At which strain along [100] under uniaxial stress does the band gap of BaSn2PbO6 (P4/mmm) hit 0.850 eV, within 0.006 eV? We find out by running PBE calculations in SIESTA. The geometries were taken as relaxed with PBEsol, a different method from the one used for these results. The settings available for runs are -1, -0.5, 0, +0.5 and +1 %, and only those.

Our first run is at -1 %. It comes out at 0.936 eV. Run one was already at the end of the range, and the value was too high. That leaves one direction to go, so the next run used 0 %. Result: 0.880 eV. From the last two runs, a linear estimate lands at about +0.54 %. The closest setting we can use is +0.5 %. Result: 0.847 eV. Good enough: it is inside the tolerance band around 0.850 eV, so no further runs are needed.